The transverse strain of HfSeS (R3m) depends on the strain along [1-100] under uniaxial stress. Using PBE+D3(BJ) in VASP 6.6.1, we search for the setting that brings it to −0.275 %, within 0.060 %. Only the settings -2.4, -1.2, +1.2 and +2.4 % can be used in the calculations.

At −2.4 %, the calculation yields 0.608 %. Because the current value is too high and a crystal that is stretched in one direction usually shrinks across it, the setting is moved accordingly. The run at +1.2 % gives −0.283 %. This result lies within the tolerance of the target, and the search ends here. By interpolation, the setting giving exactly −0.275 % is about +1.17 %.